We determine, through calculations with SevenNet-0 in SevenNet 0.13.0, the strain along [001] under uniaxial stress at which the mean nearest-neighbour distance of Nb2AsP (Cm) equals 2.567 Å within 0.001 Å. Only the settings -1.5, 0, +1.5 and +3 % were available for the calculations, and any answer must be drawn from them.

At 0 %, the initial run gives 2.563 Å.

The value so far was too low. Because stretching a crystal usually moves its atoms apart, the next run used +3 %, which gave 2.571 Å.

A straight line through the last two runs reaches the target at about +1.5 %. The nearest available setting is +1.5 %, which gives 2.567 Å.

After three runs, the setting +1.5 % gives 2.567 Å, which meets the target of 2.567 Å.